**Candidates from crystals of space group Cmmm with a target density of states near the Fermi level**

The aim is to find, among 9 crystals of space group Cmmm, one with a density of states near the Fermi level of 0.666 states/eV per atom, within 0.020 states/eV per atom. Candidates are calculated one by one with vdW-DF in SIESTA 5.4.2. Structure relaxation was done separately, with PBE, before these calculations.

For all candidates, the mean atomic mass is known beforehand:

| candidate | mean atomic mass (u) |
|---|---|
| TaGaSe4 | 94.4 |
| TaFeSe4 | 92.1 |
| VMoSe4 | 77.1 |
| PtMoSe4 | 101.2 |
| TaW | 182.4 |
| NbMoSe4 | 84.1 |
| TaVSe4 | 91.3 |
| TaCrSe4 | 91.5 |
| Mn3CoNi4 | 57.3 |

In earlier results for crystals of space group Cmmm, the density of states near the Fermi level is mostly lower when the mean atomic mass is higher. This is used to choose the next candidate.

1. First calculated: TaCrSe4, at 0.415 states/eV per atom.
2. Too low. The next choice is Mn3CoNi4, whose mean atomic mass is lower at 57.3 u. It yields 0.846 states/eV per atom.
3. Linear estimate: mean atomic mass about 71.6 u. Nearest remaining candidate: VMoSe4, at 77.1 u. Result: 0.900 states/eV per atom.
4. VMoSe4 does not follow the rule of thumb: its result moved away from the target. Other factors besides mean atomic mass play a part. Since the value is above the target, a candidate with a higher mean atomic mass follows: TaVSe4, at 91.3 u. Result: 0.672 states/eV per atom.

This crystal meets the criterion, so no further candidates are checked.